**Dependence of the transverse strain of Ti7CoCu8 (Pmm2) on strain along [001] under uniaxial stress**

This section determines the strain along [001] under uniaxial stress at which the transverse strain of Ti7CoCu8 (Pmm2) equals 1.37 % to within 0.10 %, using EAM calculations in LAMMPS. Only the settings -3, -1.5, +1.5 and +3 % are accessible to the calculations.

The search begins at +3 %, where the value is -1.42 %.

The current value is too low. It is known that a crystal that is stretched in one direction usually shrinks across it. The search therefore moves to +1.5 %, which yields -0.73 %.

The straight line through the two most recent results meets the target at roughly -3.1 %. At -3 %, the nearest setting that can be used, the calculation gives 1.41 %.

Since this is within the tolerance, the search terminates here, having required three runs.